# Screening crystals that contain gallium for a target band gap

We look for a crystal with a band gap of 1.189 eV, within 0.090 eV, among 14 crystals that contain gallium. Each candidate is calculated separately with r2SCAN, using the unnamed plane-wave code.

Earlier calculations provide the formation energy for every candidate. These values are collected in the following table.

```
candidate   structure  formation energy (eV/atom)
ScAl2GaO6      P2_1/c                       −2.94
Ga4Ag            Ccce                        0.09
AlGaInAs3        P3m1                       −0.47
Ti2GaPt2Sb      I-42d                       −0.96
Ga3W2            P4/m                        0.26
Al2Ga5InN8      P-42m                       −0.79
AlGaBi2         I-42d                       −0.01
V2GaC             R3m                       −0.60
GaInAsP           R3m                       −0.42
GaInSb2          C222                        0.02
ThGa2Ru2       I4/mmm                       −0.57
Ga5As2P3         Imm2                       −0.49
GaIn4P5           R3m                       −0.38
GaPSe2S2           C2                       −0.45
```

Previous work on crystals that contain gallium indicates that a higher formation energy usually accompanies a smaller band gap. This relation helps decide which candidate to try next. Starting with GaPSe2S2, we obtain 2.170 eV. As the result exceeds the target, we turn to a crystal with a higher formation energy, namely Ga3W2 (0.26 eV/atom), which yields 0.000 eV. A straight line through the last two results puts the target at a formation energy of about −0.13 eV/atom. Of the candidates left, AlGaBi2 (−0.01 eV/atom) comes nearest, and it gave 0.000 eV. Since the last result is too low, GaInAsP is chosen next for its lower formation energy of −0.42 eV/atom. The calculation gives 0.745 eV. After four runs, the search ends without a match. The results so far, taken together with the rule that guided the search, indicate that the wanted crystal should have a formation energy between −0.45 eV/atom and −0.42 eV/atom. None of the untried candidates falls in that range, however. The closest result was that of GaInAsP, at 0.745 eV.